# Setting biaxial strain in the (001) plane so that TiO2 (I4_1/amd) has the wanted mean nearest-neighbour distance

Search over biaxial strain in the (001) plane for TiO2 (I4_1/amd): the mean nearest-neighbour distance should come to 1.950 Å within 0.002 Å. Calculations: r2SCAN, VASP 6.6.1. Calculations can be done at -1, 0, +1 and +2 % only.

Starting at 0 %, the result is 1.937 Å. The value so far is too low. Since stretching a crystal usually moves its atoms apart, the next setting is +2 %, which gives 1.965 Å. From a linear estimate, the target lies at about +0.9 %. Running the nearest setting, +1 %: 1.951 Å. This meets the target within the tolerance, and no further runs are needed.